This search targets a density of 4.778 g/cm³ (within 0.004 g/cm³) for AlGa4As5 (Cm), varying the strain along [010] under uniaxial stress. All runs use GFN1-xTB in tblite. Runs can be performed at -2, -1, 0, +1 and +2 %, but not at any intermediate setting.

At 0 %, the first result is 4.799 g/cm³. The result so far is too high. Since stretching a crystal usually lowers its density, we move to +1 %, which gives 4.776 g/cm³. This matches the target of 4.778 g/cm³ within the tolerance, so the search ends.